Target mean nearest-neighbour distance: a search across crystals that contain hafnium

This section describes how I searched 12 crystals that contain hafnium for a mean nearest-neighbour distance of 2.09 Å (within 0.01 Å), computing the mean nearest-neighbour distance for each candidate in turn with PBE+D3(BJ) in the unnamed plane-wave code. The following table lists the mean atomic mass of each candidate, which was known before the search.

```
candidate,structure,mean atomic mass (u)
HfSnTe2S2,P3m1,103
Zr2Hf3Se10,P-3m1,101
HfTiTe4,P-3m1,123
HfIn2CdO4,P-3m1,73
Zr2HfSe5S,Cm,88
Hf2Se3S,P-3m1,104
HfSn3S8,P-4m2,66
ZrHf2VSe8,P-3m1,94
Hf3Se5S,Cm,107
ZrHf2Se5S,P3m1,97
HfTeSe,Cm,128
HfTe5,Cmcm,136
```

Among crystals that contain hafnium, a higher mean atomic mass has mostly gone with a larger mean nearest-neighbour distance in earlier results, and I chose candidates accordingly.

The first candidate is HfSnTe2S2, whose mean nearest-neighbour distance comes out as 2.69 Å.

Since the result exceeds the target, the next candidate has a lower mean atomic mass. I took HfIn2CdO4 (73 u) and obtained 2.09 Å.

The search therefore ends here, with this crystal as the one sought.